At what strain along [010] under uniaxial stress does the transverse strain of Al2In2P3N (Pmm2) reach -0.76 % within 0.08 %? Runs with HISS in the unnamed plane-wave code settle this. Calculations are available only at -3, -1.5, +1.5 and +3 %, so the answer must be chosen from these settings.

The first run, at -3 %, gives 0.80 %.

The value so far is too high. Since a crystal that is stretched in one direction usually shrinks across it, the next run uses -1.5 %, which gives 0.40 %.

The last two points, joined by a straight line, meet the target at roughly +2.9 %. The closest available setting is +3 %, with a result of -0.82 %.

The target of -0.76 % is thereby reached within the tolerance, after three runs in total.